At which pressure does the elastic constant C33 of GeO2 (rutile) reach 596.35 GPa, within 3.00 GPa? I answer this question with calculations using PET-OMAD-S in UPET. The available data are limited to the settings 0, 4, 8 and 12 GPa.

At 0 GPa, the starting point, the result is 528.87 GPa.

I began at one end of the range of settings, and the result there was too low. All remaining candidates lie on the opposite side, so the second run uses 4 GPa. It gives 551.45 GPa.

The straight line through the previous two results meets the target near 12.0 GPa. I chose 12 GPa as the closest setting and obtained 594.92 GPa.

That is close enough to 596.35 GPa, and the search is complete.

The following table gathers the runs described above in the order in which they were made.

```
pressure (GPa)	C33 (GPa)
0	528.87
4	551.45
12	594.92
```